We look among 10 crystals that contain germanium for an effective hole mass of 2.58 mₑ, within 0.10 mₑ. The effective hole mass is computed for a single candidate at a time, using LDA in GPAW. The atom positions and cell shapes come from an earlier relaxation with r2SCAN.

The band gap of every candidate is already known from earlier calculations. Here they are.

| candidate | structure | band gap (eV) |
|---|---|---|
| Sc2GeS4 | Cccm | 0.70 |
| ZrSi2GeO8 | P-1 | 2.47 |
| BeGeAs2 | I-42d | 0.64 |
| Si4GeC5 | P3m1 | 1.64 |
| AlGeP | P3m1 | 0.72 |
| Mg2TiGeO6 | Cc | 3.58 |
| CsGeF3 | R3c | 4.09 |
| Ge2Bi2Te3S2 | Cm | 0.56 |
| GeSnSeS | R3m | 0.30 |
| HfGeO4 | Cmmm | 1.49 |

A rule of thumb guides the next pick. In earlier results for crystals that contain germanium, those with a larger band gap mostly have a larger effective hole mass.

We start with Sc2GeS4. The result is 1.13 mₑ. The result is below the target. We turn to a crystal with a larger band gap: ZrSi2GeO8 (P-1), at 2.47 eV. Its result is 1.62 mₑ. That falls short. Next is Mg2TiGeO6, whose band gap is larger at 3.58 eV. The calculation yields 3.56 mₑ. The search ends here without a match. Going by the results so far and the rule behind the search, the wanted crystal should have a band gap between 2.47 eV and 3.58 eV. None of the untried candidates falls in that range. The closest result came from ZrSi2GeO8 (P-1), at 1.62 mₑ.